This section finds the biaxial strain in the (001) plane at which the mean nearest-neighbour distance of Al3GaB2As6 (Cm) comes to 2.2548 Å, within 0.0007 Å, using calculations with PET-OMat-S in UPET. Calculations are available only at -1.5, -1, -0.5 and 0 %.

The search begins at -0.5 %, which gives 2.2561 Å.
So far the value is too high. It is known that stretching a crystal usually moves its atoms apart, and this points to -1 % as the next setting. The calculation there gives 2.2525 Å.
The search ends without a match. Between -1 % and -0.5 %, two adjacent settings, the result crosses the target of 2.2548 Å, although neither comes within the tolerance. Of the two, -0.5 % comes closest with 2.2561 Å. Interpolating linearly gives a setting of about -0.68 %.